**What biaxial strain in the (001) plane gives GaIn3P4 (P-4m2) the in-plane stress we want?**

At which biaxial strain in the (001) plane does the in-plane stress of GaIn3P4 (P-4m2) reach -0.72 GPa, give or take 0.10 GPa? Calculations with MACE-MPA-0+D3(BJ) in MACE 0.3.16 can answer that. Only -1.6, -0.8, +0.8 and +1.6 % are available as settings for the runs.

The first run, at -1.6 %, gives -1.59 GPa. The value so far is too low. Since more stretching needs more tensile stress, the next setting to try is -0.8 %, which gives -0.76 GPa. This is close enough to the target of -0.72 GPa, and the search stops.